Our goal is an ionisation energy of 5.35 eV, within 0.04 eV, among 9 films with (10-10) faces. We run WC in GPAW on one candidate at a time. The crystal structures had been relaxed with PBE before these calculations.

The table below lists the band gap of each candidate, taken from earlier calculations.

```
candidate       crystal structure             film  band gap (eV)
ZnTe(10-10)              wurtzite           15.1 Å           1.43
SiC(10-10)                 P6_3mc  5.4 Å, H-capped           3.07
Na3Sb(10-10)             P6_3/mmc            4.6 Å           0.40
Al6As5P(10-10)               P31m            6.0 Å           1.03
ZnS(10-10)               wurtzite           10.0 Å           2.16
CdTe(10-10)              wurtzite           16.1 Å           1.00
CdSe(10-10)              wurtzite            3.8 Å           1.87
SiO2(10-10)                   R32            9.3 Å           4.36
GaP(10-10)               wurtzite            6.7 Å           1.52
```

The choice is guided by what earlier results show for films with (10-10) faces: where the band gap is larger, the ionisation energy is mostly higher as well.

We start with ZnTe(10-10), which gives 5.24 eV. The value is below the target, so we go to a larger band gap. GaP(10-10), with 1.52 eV, gives 5.38 eV. This is the one we were looking for, found after two runs.